### Looking through crystals that contain gallium for the right product of resistivity and mean free path

Among 11 crystals that contain gallium, I'm looking for one whose product of resistivity and mean free path comes to 17.92 ×10⁻¹⁶ Ω m², within 0.40 ×10⁻¹⁶ Ω m². Method: PBE in GPAW, one candidate per run. The table lists the volume per atom of each candidate, known from previous calculations.

| candidate | structure | volume per atom (Å³) |
|---|---|---|
| TaGa2 | P6/mmm | 16.5 |
| Li3Ga2 | R-3m | 15.5 |
| Li2GaRh | F-43m | 13.6 |
| Li2GaAu | F-43m | 15.3 |
| TiGa3 | I4/mmm | 16.0 |
| LuGa3 | Cu3Au type | 18.7 |
| Zn2GaPt | F-43m | 15.1 |
| NaGa4 | I4/mmm | 20.9 |
| GaRu | CsCl type | 13.9 |
| TaGa3 | I4/mmm | 16.2 |
| SrAl2Ga2 | P-3m1 | 24.8 |

The choice leans on earlier results for crystals that contain gallium, where a larger volume per atom has mostly meant a larger product of resistivity and mean free path.

1. First candidate: Zn2GaPt. Its product of resistivity and mean free path comes out at 10.19 ×10⁻¹⁶ Ω m².
2. That's too low, so next is a crystal with a larger volume per atom: LuGa3, at 18.7 Å³. It gives 9.22 ×10⁻¹⁶ Ω m².
3. Against the rule of thumb, LuGa3 moved away from the target. Volume per atom is a guide, not the whole story. To bring the result up, a candidate with a larger volume per atom is needed. The next calculation is for NaGa4, with a volume per atom of 20.9 Å³, and gives 17.98 ×10⁻¹⁶ Ω m².

This result fits, so this crystal is the answer and the search ends.